The strain along [0001] under uniaxial stress giving a volume per atom of 11.64 Å³ ± 0.02 Å³ for Si2H2O3 (R-3) is sought. Runs are made with PET-OMAD-S+D3(BJ) in UPET 0.3.1. Runs are possible only at the following settings: -1.2, 0, +1.2 and +2.4 %.

The first run is made at 0 %. Result: 11.54 Å³. Result so far: too low. It is known that stretching a crystal usually gives it more volume. Accordingly, +2.4 % was run next and gave 11.69 Å³. By a straight line through the two latest results, the target lies at about +1.6 %. The run at +1.2 %, nearest to it, gives 11.61 Å³. No setting meets the tolerance. The target of 11.64 Å³ lies between the results for +1.2 % and +2.4 %, which are neighbouring settings, but neither result is close enough. The closest is +1.2 %, with 11.61 Å³. A straight line between the two results reaches the target at about +1.7 %.

A record of all runs, in chronological order, is given below.

```
strain (%)  volume per atom (Å³)
0                          11.54
2.4                        11.69
1.2                        11.61
```